## Search over biaxial strain in the (11-20) plane for a set band gap of AlGaO3 (R3m)

Goal for AlGaO3 (R3m): find the biaxial strain in the (11-20) plane that gives a band gap of 2.814 eV, to within 0.010 eV. Runs are done in CP2K 2026.2 at the PBE level. Calculations are limited to -1.6, -0.8, 0, +0.8 and +1.6 %.

The first setting tried is 0 %, which gives 2.774 eV. The value is below the target. To learn the direction, -0.8 % is tried next and gives 2.819 eV.

That meets the target: -0.8 %, with 2.819 eV, after two runs. By interpolation, the 2.814 eV mark falls near -0.711 %.